At which strain along [11-20] under uniaxial stress does the minimum direct gap of ZnS (wurtzite) come to 2.12 eV, within 0.01 eV? Calculations with PBEsol in GPAW 26.7.0 answer this. The data set covers 0, +0.8, +1.6 and +2.4 % and no intermediate settings.

The first run, at +1.6 %, gives 2.09 eV.

This is too low, and one run does not show which way to go, so a second run follows at +0.8 %. It gives 2.12 eV. With the target of 2.12 eV met within the tolerance, the search ends.